A search through crystals that contain scandium for a wanted value of shear modulus

Which of 14 crystals that contain scandium has a shear modulus of 35.01 GPa, within 4.00 GPa? The shear modulus is calculated with r2SCAN in the unnamed plane-wave code, one candidate at a time.

Earlier calculations give the volume per atom of each candidate, listed in the table below.

| candidate | structure | volume per atom (Å³) |
|---|---|---|
| Sc2O3 | Pnma | 10.3 |
| LaSc2AlO6 | R3 | 12.0 |
| ScS | NiAs type | 18.0 |
| Y2Sc5InN8 | P4/mmm | 12.4 |
| Sc2AlN3 | R3 | 12.4 |
| Y2Sc5AlN8 | P4/mmm | 11.9 |
| Sc2Al4FeGe2 | I4/mmm | 16.9 |
| Sc2SiGeO7 | Cm | 12.0 |
| Y3Sc2InP6 | P3m1 | 21.2 |
| ScInN2 | P4/mmm | 12.0 |
| YScCu2 | P4/mmm | 18.9 |
| ScAl3O6 | R-3 | 9.8 |
| ScCd | CsCl type | 21.8 |
| ScSe | NiAs type | 20.6 |

For crystals that contain scandium, earlier results suggest that the shear modulus tends to be lower when the volume per atom is larger. We let this guide the search.

For the first candidate, Sc2O3, we obtain a shear modulus of 81.54 GPa. Since the value is too high, we look for a larger volume per atom. Sc2Al4FeGe2, at 16.9 Å³, gives 61.40 GPa. Too high. We therefore choose ScSe, whose volume per atom is larger (20.6 Å³), and find 52.47 GPa. The result is above the target. The next candidate should have a larger volume per atom, so we take ScCd (21.8 Å³) and obtain 37.28 GPa. That matches the target of 35.01 GPa, and the search is complete.